For HfTiO4 (C2/m), the density depends on the biaxial strain in the (010) plane. Runs with PET-OMat-S in UPET find the biaxial strain in the (010) plane that gives 6.02 g/cm³, within 0.01 g/cm³. The available settings are 0, +1, +2 and +3 %. No other setting can be run.

The search starts at 0 %. The result is 6.17 g/cm³. The value so far is too high. Since stretching a crystal usually lowers its density, the next setting is +1 %. It gives 6.09 g/cm³. From the last two runs, a straight line puts the target at about +1.9 %. At +2 %, the closest setting, the run gives 6.03 g/cm³. The result is close enough to the target. No further run is needed.